Target: a minimum direct gap of 1.01 eV for PtTe2 (single layer), within 0.01 eV, reached by adjusting the strain along a shortest lattice vector under uniaxial stress. Each run is a PBEsol calculation in GPAW 26.7.0. No settings other than 0, +0.75, +1.5 and +2.25 % are available for runs.

The search begins at 0 %, which gives 1.05 eV. The result from the first run, made at one end of the settings, is too high. The search is thus confined to one side, and +0.75 % follows. The value obtained is 1.01 eV. The target of 1.01 eV is met within the tolerance. The search is complete after two runs.